### How the lattice parameter a of NaBiS2 (R-3m) depends on share of Na replaced by Li: status of the search

The question for NaBiS2 (R-3m) is at which share of Na replaced by Li its lattice parameter a reaches 4.01 Å, within 0.01 Å. I am answering it with optB88-vdW calculations in SIESTA. I can only run calculations at the following settings: 0, 33.3, 66.7 and 100 %.

At 33.3 % I get 4.07 Å. That is too high, but from one run I cannot yet say which way the setting should change. A second run at 100 % gives 4.01 Å. This result lies within the tolerance, and I ended the search at this point.